This section records a search among 11 films that contain arsenic for one with an ionisation energy of 5.49 eV, within 0.04 eV. Each candidate was calculated in turn with LDA in the unnamed plane-wave code.

Earlier calculations give the band gap of all candidates, as listed below.

```
candidate,crystal structure,film,band gap (eV)
In3AsP2(11-20),P3m1,4.2 Å,1.566
In4As3N(11-20),R3m,8.1 Å,0.609
Ga3AsP2(11-20),P3m1,7.7 Å,0.976
NaYAsBr(11-20),R3m,12.4 Å,1.480
Zn2AsBr(11-20),R3m,8.1 Å,1.144
AlAs(10-10),wurtzite,13.9 Å,1.398
Ga2BiAs(11-20),R3m,10.5 Å,0.265
Ga5AsP2N2(11-20),R3m,7.2 Å,0.991
Ga2SbAs(110),–,"9 Å, As at the surface",0.561
In3Sb2As(110),–,"14 Å, As at the surface",0.385
GaInSbAs(11-20),R3m,8.5 Å,0.736
```

Among films that contain arsenic, earlier results show that those with a larger band gap mostly have a higher ionisation energy. I used this to guide the choice.

I started with In4As3N(11-20), which gives 5.25 eV.

Since the result is too low, the next candidate has a larger band gap. I chose Ga3AsP2(11-20) (0.976 eV), which gives 5.37 eV.

A straight line through the last two results puts the target at a band gap of about 1.343 eV. Of the remaining candidates, AlAs(10-10) comes nearest, at 1.398 eV. It gives 5.51 eV.

This is the crystal sought, with a value that matches 5.49 eV within the tolerance.